Change in volume per atom as a selection criterion for point defects in crystals that contain lead

Candidates are drawn from 10 point defects in crystals that contain lead, and for each in turn the change in volume per atom is calculated with rev-vdW-DF2 in VASP 6.6.1. The aim is a value of -1.368 %, within 0.200 %. The following table gives, for each candidate, the distance to the site's neighbours as found in earlier calculations.

| candidate | crystal structure | defect | mean distance to neighbours (Å) |
|---|---|---|---|
| Pb4Se3S | Pmm2 | 16.7% I | 3.23 |
| PbSe | Cmcm | Te-doped, cell of 24 atoms | 3.18 |
| MgPb3O4 | P4mm | Tl-doped, cell of 32 atoms | 2.44 |
| SnPbSeS | P3m1 | As-doped, cell of 36 atoms | 2.81 |
| PbSb2Te4 | R-3m | Br-doped, cell of 28 atoms | 3.07 |
| CdPbSeS | P3m1 | Bi-doped, cell of 36 atoms | 2.89 |
| Pb2SeS | P4mm | In-doped, cell of 32 atoms | 2.97 |
| MgPb2O3 | P4mm | 8.33% As | 2.60 |
| Sc2Pb2Se5 | P-3m1 | I-doped, cell of 36 atoms | 2.95 |
| SnPbO2 | Imma | 12.5% Al | 1.84 |

In earlier results for point defects in crystals that contain lead, those with a larger distance to the site's neighbours have mostly shown a larger change in volume per atom. The search makes use of this.

For Pb4Se3S with 16.7% I, the first candidate, the change in volume per atom comes out at 3.823 %. With the result above the target, Tl-doped MgPb3O4 follows, having a distance to the site's neighbours of 2.44 Å, which is smaller. Its result is -1.506 %. As the value meets the target of -1.368 % within the tolerance, the search ends with this crystal.